## Locating a required elastic constant C11 among crystals of space group P6_3mc

Which of these 9 crystals of space group P6_3mc reaches an elastic constant C11 of 285 GPa, within 9 GPa? Candidates are calculated singly with PET-OMAD-S+D3(BJ) in UPET. Below, mean nearest-neighbour distance for each candidate, taken from earlier calculations.

\begin{tabular}{lr}
\hline
candidate & mean nearest-neighbour distance (Å) \\
\hline
TiSiC2 & 1.908 \\
Zn3TeSe2 & 2.443 \\
SrNiO3 & 2.013 \\
SiSnC2 & 1.944 \\
Mg3TeSe2 & 2.574 \\
MgZnSe2 & 2.447 \\
Al2SeS & 2.367 \\
HfSiC2 & 1.939 \\
NaCdP & 2.604 \\
\hline
\end{tabular}

Earlier results for crystals of space group P6_3mc show mean nearest-neighbour distance and elastic constant C11 mostly moving in opposite directions: a larger mean nearest-neighbour distance, a lower elastic constant C11. The next candidate is chosen accordingly.

We start with NaCdP: 105 GPa. The result is below the target, so we move to a smaller mean nearest-neighbour distance and take SrNiO3, at 2.013 Å. Result: 183 GPa. Too low, so the next pick has a smaller mean nearest-neighbour distance: TiSiC2, 1.908 Å, giving 327 GPa. By a straight line through the last two points, the target needs a mean nearest-neighbour distance near 1.939 Å. HfSiC2, with 1.939 Å, is closest among the rest and yields 287 GPa. This is the one looked for. It agrees with 285 GPa within the tolerance.